Goal: a density of 8.186 g/cm³ ± 0.030 g/cm³ for Pb2SeS (P4/mmm), by varying the pressure. Calculations: r2SCAN, GPAW. Only the settings 0, 1, 3 and 4 GPa are available for runs.

A first run at 0 GPa yields 7.791 g/cm³. Pressure raises the density. With the value too low, the search moves to 1 GPa, which gives 7.929 g/cm³. A linear estimate puts the target at about 2.9 GPa, so 3 GPa is next and gives 8.185 g/cm³. This matches 8.186 g/cm³ within the tolerance. The search ends after three runs.